The task is to find which of 8 silver-doped crystals that contain oxygen has a maximum gap near the Fermi level of 0.538 eV, to within 0.070 eV. The maximum gap near the Fermi level is calculated for one candidate at a time with PBE in GPAW. The distance to the site's neighbours of each candidate is known from earlier calculations and is listed below.

```
candidate,crystal structure,defect,mean distance to neighbours (Å)
Na5AuSO2,P4/mmm,"Ag-doped, cell of 36 atoms",2.0293
HfSiO4,F-43m,"Ag-doped, cell of 24 atoms",1.9598
HfAl2CdO6,P-3m1,"Ag-doped, cell of 40 atoms",2.3381
Mn3Zn2O8,P6_3mc,"Ag-doped, cell of 26 atoms",2.1190
SiO2,P3_221,"Ag-doped, cell of 27 atoms",2.0023
TiSiO4,I-4,"Ag-doped, cell of 24 atoms",1.9749
Si3GeO8,C2/m,"Ag-doped, cell of 36 atoms",2.0181
Mg3ZnO4,Pm-3m,"Ag-doped, cell of 32 atoms",2.2779
```

The selection draws on earlier results for silver-doped crystals that contain oxygen, in which a larger distance to the site's neighbours has mostly been accompanied by a smaller maximum gap near the Fermi level.

The first candidate is Ag-doped HfSiO4, with a maximum gap near the Fermi level of 2.308 eV. Since the value is too high, the search moves to a larger distance to the site's neighbours and takes Ag-doped Mn3Zn2O8 (2.1190 Å), which yields 0.503 eV. The result lies within tolerance of the target of 0.538 eV, so the search closes with this crystal.